Setting the effective hole mass of HfTiO4 (Pmmm) by strain along [010] under uniaxial stress

This memo records a search for the strain along [010] under uniaxial stress at which HfTiO4 (Pmmm) has an effective hole mass of 2.059 mₑ, within 0.010 mₑ, using r2SCAN in VASP. Only the settings -1.5, -0.75, 0, +0.75 and +1.5 % can be run.

A first calculation at 0 % returns 2.142 mₑ. With the value too high and no direction yet known, the next setting is −1.5 %. Result: 2.033 mₑ.

Between −1.5 % and 0 % the result crosses the target. The run at −0.75 % gives 2.082 mₑ. The results for the adjacent settings −1.5 % and −0.75 % enclose 2.059 mₑ, yet each lies outside the tolerance. The closest result belongs to −0.75 % and amounts to 2.082 mₑ. Joining the two results by a straight line gives an estimate of about −1.10 % for the target.

The table below lists every run described above, in order of execution.

```
strain (%)  hole mass (mₑ)
0                    2.142
−1.5                 2.033
−0.75                2.082
```